We want to find, among 12 crystals with the cubic Laves structure, one whose phonon-limited resistivity at 300 K is 21.42 μΩ cm to within 0.70 μΩ cm. Each candidate is calculated in turn with PBEsol in the unnamed code. The following table gives the Drude plasma energy of the candidates, as found in earlier calculations.

| candidate | Drude plasma energy (eV) |
|---|---|
| YNi2 | 2.8 |
| ScAl2 | 4.0 |
| CaPd2 | 4.1 |
| Cu2Ag | 6.8 |
| SrAl2 | 5.2 |
| ZrMo2 | 5.1 |
| CaNi2 | 3.3 |
| CaPt2 | 4.8 |
| LaMg2 | 3.5 |
| NaAu2 | 5.6 |
| NbZn2 | 3.7 |
| LiPt2 | 5.6 |

The choice is guided by a trend seen in earlier results for crystals with the cubic Laves structure: a higher Drude plasma energy mostly comes with a lower phonon-limited resistivity at 300 K.

For ZrMo2, the first candidate, the result is 12.85 μΩ cm. This is too low, so we turn to a crystal with a lower Drude plasma energy: CaPd2, with 4.1 eV. It gives 19.00 μΩ cm. Following a straight line through the previous two results leads to a Drude plasma energy of about 3.7 eV, so the next candidate is NbZn2, at 3.7 eV. It gives 20.93 μΩ cm. This is the crystal that was sought, so the search ends here.